This search looks for the shear strain between [001] and [110] that brings the band gap of SrS (rock salt) to 3.327 eV, to within 0.005 eV, using r2SCANh in VASP 6.6.1. The geometry of each crystal came from an earlier relaxation with PBEsol, a method other than the one used for the values here. Runs are available at 0, +1.5, +3 and +4.5 % and at no other settings.

To begin with, a run at 0 % gives 3.429 eV. The search began at the edge of the range, where the result turned out too high. That narrowed the options to settings on one side only, and the following run, with +3 %, gives 3.365 eV. Fitting a straight line to the last two points puts the target near +4.8 %. At +4.5 %, the nearest setting available, the result is 3.330 eV. That falls inside the tolerance, which brings the search to a close.